### Sheets that contain sulfur: search for a given interlayer binding energy

Among 9 sheets that contain sulfur, we looked for an interlayer binding energy of 0.2363 J/m² to within 0.0100 J/m², calculating one candidate at a time with PBE+D3(BJ) in VASP. Each candidate's layer spacing had been calculated earlier. These values are given below.

```
candidate                        form  layer spacing (Å)
In2S3          turned 180°, S over In              8.885
Ta2SiS2           parallel, S over Si              8.580
TaTeS          turned 180°, S over Te              6.886
GaSbSe2S          parallel, Se over S              9.881
BiSbS3            parallel, S over Bi              9.358
SnS2           turned 180°, S over Sn              5.856
Al2SeS     parallel, Se over a hollow              8.011
HfSeS           turned 180°, S over S              6.032
VS2             turned 180°, S over V              5.855
```

Among sheets that contain sulfur, a larger layer spacing had mostly gone with a lower interlayer binding energy in earlier results, and we chose candidates accordingly.

1. First calculated was Ta2SiS2, with an interlayer binding energy of 0.5613 J/m².
2. The value was above the target. We moved to a larger layer spacing and took GaSbSe2S (9.881 Å), which gave 0.2254 J/m².
3. From a linear estimate through the last two results, the target lay near a layer spacing of 9.839 Å. Of the candidates left, BiSbS3 came closest with 9.358 Å. It gave 0.3108 J/m².

The search was closed after three runs without finding a suitable crystal. To reach 0.2363 J/m², the layer spacing would have had to lie between 9.358 Å and 9.881 Å, going by the rule and the results obtained. The untried candidates all fell outside this range. The closest value recorded was 0.2254 J/m², for GaSbSe2S.